**Screening crystals of space group P-62m for a target density of states near the Fermi level**

The aim is to find, among 11 crystals of space group P-62m, a crystal whose density of states near the Fermi level is 0.87 states/eV per atom to within 0.01 states/eV per atom. Candidates are calculated one after another using LDA in CP2K 2026.2. The geometries were not optimised in these runs but taken from relaxations performed with PBEsol.

The table below gives the known mean atomic mass for every candidate.

| candidate | mean atomic mass (u) |
|---|---|
| Ti3Co3SiGe2 | 54.86 |
| V3P2Se3 | 56.46 |
| Ni2P | 49.45 |
| MnNiP | 48.20 |
| AlFe6Ge2 | 56.37 |
| V3Sb2Se3 | 79.16 |
| Zr6NiTe2 | 95.69 |
| TiCoSi | 44.96 |
| TiTlNi | 103.65 |
| TiCrP | 43.61 |
| Fe6Ge2C | 54.70 |

In earlier results for crystals of space group P-62m, the mean atomic mass and the density of states near the Fermi level mostly rise together, so that a higher mean atomic mass tends to accompany a higher density of states near the Fermi level. This informs the choice of candidate.

The first candidate is V3P2Se3, with a density of states near the Fermi level of 0.85 states/eV per atom.

Being too low, the last result points to a higher mean atomic mass. V3Sb2Se3, with 79.16 u, is calculated next and gives 0.80 states/eV per atom.

For V3Sb2Se3, the result departs from the target despite the trend, which indicates that factors other than mean atomic mass play a part. The search goes on. Being too low, the last result points to a higher mean atomic mass. Zr6NiTe2, with 95.69 u, is calculated next and gives 0.60 states/eV per atom.

The result for Zr6NiTe2 moved away from the target, contrary to the rule of thumb, so mean atomic mass is not all that matters. The search continues. Since the value falls short of the target, the next candidate has a higher mean atomic mass. This is TiTlNi (103.65 u), which yields 0.86 states/eV per atom.

Since the value is sufficiently close to the target of 0.87 states/eV per atom, this is the crystal that was being looked for. The search required four runs.